# Search over pressure for a target product of resistivity and mean free path in ReO3 (ReO3 type)

The target is a product of resistivity and mean free path of 12.46 ×10⁻¹⁶ Ω m² for ReO3 (ReO3 type), within 0.03 ×10⁻¹⁶ Ω m². To find the pressure that gives it, runs with PBEsol in the unnamed plane-wave code were made. For this search, the permitted settings are 0, 5, 10 and 20 GPa and no others.

A first run at 0 GPa results in 13.04 ×10⁻¹⁶ Ω m². A value that is too high, from a first run at an extreme setting, leaves settings on one side only. Next in line was 5 GPa, which gave 12.88 ×10⁻¹⁶ Ω m². Drawing a straight line through the last two results puts the target near 18.1 GPa, so the next run is at 20 GPa. It gives 12.47 ×10⁻¹⁶ Ω m². That is close enough to 12.46 ×10⁻¹⁶ Ω m², so the search stops after three runs.